Finding the strain along [001] under uniaxial stress that gives ZnCdTe2 (P-4m2) a desired uniaxial stress

Calculations with PET-MAD-S 1.6 in UPET 0.3.1 are used to determine the strain along [001] under uniaxial stress at which ZnCdTe2 (P-4m2) reaches a uniaxial stress of 0.45 GPa, allowing a deviation of 0.06 GPa. Calculations are available only at -1.6, -0.8, +0.8 and +1.6 %, so the answer can be given only in terms of these settings.

The search begins at +1.6 %, where the calculation yields 0.59 GPa. It is established that more stretching needs more tensile stress. As the value found up to this point is too high, the search continued at -0.8 %, where the calculation gave -0.26 GPa. The target is now enclosed by the runs at -0.8 % and +1.6 %, so the next calculation is made at +0.8 %, in between, and it returns 0.29 GPa. The search ends without a setting that meets the tolerance. The target of 0.45 GPa lies between the results at the neighbouring settings +0.8 % and +1.6 %, yet neither comes close enough, the nearer being +1.6 % with 0.59 GPa. A straight line between the two results would reach the target at about +1.23 %.